# Searching among films that contain zinc for a chosen electron affinity

The task is to find which of 14 films that contain zinc has an electron affinity of 4.5 eV, give or take 0.1 eV. Each candidate is calculated in turn with PBEsol, using GPAW.

The table below gives the band gap for each candidate, taken from earlier calculations.

```
candidate         crystal structure                     film  band gap (eV)
Mg4ZnO5(100)                   C2/m                    4.3 Å            0.5
ZnCd2Te2S(11-20)               P3m1                    8.6 Å            1.5
ZnHg2Te2Se(100)                Imm2                    4.4 Å            1.3
ZnP2(100)                    Pna2_1                    9.2 Å            1.3
MgZnTe2(11-20)                  R3m                    6.6 Å            1.8
LiZnP(110)                        –   8 Å, Li at the surface            1.3
ZnCd2Te3(110)                Cmc2_1                    8.8 Å            1.7
MgZnO2(110)                  P4/mmm                    4.2 Å            1.3
MgZn2SeS2(11-20)               P3m1                    5.9 Å            2.5
MnZnS2(11-20)                  P3m1                    7.7 Å            0.4
Zn2SeS(010)                      Cm                    3.9 Å            2.9
Mg3ZnSn2O6(100)                   –  13 Å, Sn at the surface            1.7
ZnS(10-10)                   P6_3mc                   10.9 Å            1.0
ZnCdSeS(11-20)                 P3m1                    4.0 Å            2.5
```

The choice of candidates is guided by what earlier results show for films that contain zinc: a larger band gap usually comes with a smaller electron affinity.

For MgZnTe2(11-20), tried first, the electron affinity is 3.6 eV. To bring the value up toward the target, we take MnZnS2(11-20), with a smaller band gap of 0.4 eV. Its result is 4.5 eV. This is close enough to the target of 4.5 eV, so this crystal is the one the search was looking for, found after two runs.